**Finding the strain along [100] under uniaxial stress at which NbWMo6 (Pmmm) reaches a target density**

The aim is the strain along [100] under uniaxial stress at which NbWMo6 (Pmmm) has a density of 10.91 g/cm³, to within 0.01 g/cm³. Calculations use MACE-MPA-0 in MACE 0.3.16. The available settings are 0, +1.2, +2.4 and +3.6 %. No other setting can be run.

At 0 %, the first calculation gives 11.04 g/cm³. It is known that stretching a crystal usually lowers its density. Because the current value is too high, the next run used +2.4 % and obtained 10.91 g/cm³. This is within the tolerance. The search is complete after two runs.